## Finding the share of Si replaced by Ge that gives Si2As2O (Cmc2_1) a chosen mean nearest-neighbour distance

The aim is to find the share of Si replaced by Ge at which Si2As2O (Cmc2_1) has a mean nearest-neighbour distance of 2.0220 Å, within 0.0060 Å. The runs use PBEsol in VASP 6.6.1. Runs can be made at 0, 25, 50, 75 and 100 % only.

At 0 %, the first result is 1.9440 Å. A result that is too low at an extreme setting leaves settings on one side only. The search therefore continued with 25 %. This run gave 1.9633 Å. The value moved toward the target but did not reach it. So 50 % is tried next. It gives 1.9820 Å. The direction was right, but the step was too short. A run at 75 % follows. The result is 2.0230 Å. The value is within the tolerance of the target, so the search stopped.